## Search over biaxial strain in the (100) plane for a specified refractive index at 589 nm of Ge (P4_32_12)

The task is to find the biaxial strain in the (100) plane at which the refractive index at 589 nm of Ge (P4_32_12) reaches 6.4, to within 0.1. Calculations with r2SCAN in VASP are used to answer it. For this study, calculations are possible at -1.5, 0, +1.5 and +3 % and at no other setting.

At 0 % the result is 6.1. The result falls short of the target, but one run cannot show the trend. A second run at +1.5 % gives 5.9.

A straight line through the last two runs reaches the target at about -2.3 %. The nearest available setting is -1.5 %, which gives 6.4. This is within tolerance of the target, so the search ends after three runs.